# Searching crystals that contain barium for a target longitudinal speed of sound

We search 11 crystals that contain barium for a longitudinal speed of sound of 7.2 km/s, allowing 0.2 km/s. One candidate at a time is calculated with PBE in ABINIT 10.8.3.

From earlier calculations, the candidates have the following volumes per atom:

| candidate | structure | volume per atom (Å³) |
|---|---|---|
| BaO | rock salt | 22.035 |
| BaMgS2 | R-3m | 25.040 |
| BaTiO3 | cubic perovskite | 13.087 |
| BaS | rock salt | 33.562 |
| BaTaO3 | cubic perovskite | 13.960 |
| CsBaI3 | cubic perovskite | 61.706 |
| BaZrO3 | cubic perovskite | 15.158 |
| BaCaZr2O6 | Fm-3m | 14.681 |
| BaSe | rock salt | 37.201 |
| BaSi2 | P4_332 | 25.814 |
| BaTe | rock salt | 44.410 |

Earlier results for crystals that contain barium show that those with a larger volume per atom mostly have a lower longitudinal speed of sound. This guides the choice of the next candidate.

First comes BaO, whose longitudinal speed of sound is 4.6 km/s. The value falls short of the target. A crystal with a smaller volume per atom is next, BaTiO3 with 13.087 Å³, and it gives 7.2 km/s. Its value matches the target of 7.2 km/s within the tolerance, so this is the crystal we were looking for.